Among 10 sulfur-doped crystals, we look for one with a change in volume per atom of 5.446 %, to within 0.200 %. Each candidate is calculated in turn, with PBE in Quantum ESPRESSO 7.5. Here is the distance to the site's neighbours for each candidate, taken from earlier calculations.

| candidate | crystal structure | defect | mean distance to neighbours (Å) |
|---|---|---|---|
| Si2N2O | Cmc2_1 | S-doped, cell of 30 atoms | 2.237 |
| TlCl | rock salt | S-doped, cell of 32 atoms | 3.087 |
| Hf3TiC2N2 | P4mm | S-doped, cell of 32 atoms | 2.476 |
| BaCa2AsP | P4mm | S-doped, cell of 30 atoms | 2.845 |
| Ta2NbN3 | P-6m2 | S-doped, cell of 24 atoms | 2.349 |
| In2AsP | C222 | S-doped, +1% biaxial strain in the (110) plane, cell of 32 atoms | 2.693 |
| InBF4 | Pnma | S-doped, cell of 24 atoms | 1.975 |
| CsLaNF | R3m | S-doped, cell of 28 atoms | 2.892 |
| Ca2NCl | P-3m1 | S-doped, cell of 36 atoms | 2.689 |
| Al5As4P | R3m | S-doped, cell of 40 atoms | 2.485 |

Earlier results give a guide for sulfur-doped crystals: when the distance to the site's neighbours is larger, the change in volume per atom is mostly smaller.

We begin with S-doped Ta2NbN3, which gives 3.551 %. The value is too low. Going to a smaller distance to the site's neighbours, the next candidate is S-doped InBF4 at 1.975 Å, giving 5.451 %. Close enough to 5.446 %. This crystal is the one we were after.